### Finding the biaxial strain in the (001) plane that gives GeO2 (rutile) a chosen strain normal to the plane

Our task is to find the biaxial strain in the (001) plane at which GeO2 (rutile) has a strain normal to the plane of 1.339 %, within 0.100 %. Calculations with MACE-MPA-0, run in MACE, will answer it. The choice is restricted to -2, -1, +1 and +2 %, since these are the only settings at which a run can be made.

Starting at +2 %, we find -1.141 %.
So far the value is too low. Physics gives a clear hint here: a crystal that is stretched in a plane usually gets thinner across it. Following that hint, we move to -1 % and obtain 0.640 %.
By a straight-line estimate from the two latest runs, we need about -2.2 %. The closest setting is -2 %, which gives 1.326 %.
That is close enough to the target of 1.339 %, so we stop.